CoNi2Cu3Sn2 (Pm): reaching a target uniaxial stress by varying the strain along [100] under uniaxial stress

The uniaxial stress of CoNi2Cu3Sn2 (Pm) depends on the strain along [100] under uniaxial stress. Which strain along [100] under uniaxial stress gives 1.68 GPa, within 0.40 GPa? r2SCAN calculations in VASP 6.6.1 are used to find out. Runs are available only at -3, -1.5, +1.5 and +3 %.

First run: -1.5 %, giving -1.98 GPa. The value is too low, and more stretching needs more tensile stress. So +1.5 % comes next. It gives 1.76 GPa. This is within the tolerance. The search ends. Interpolating between the runs gives about +1.44 % for exactly 1.68 GPa.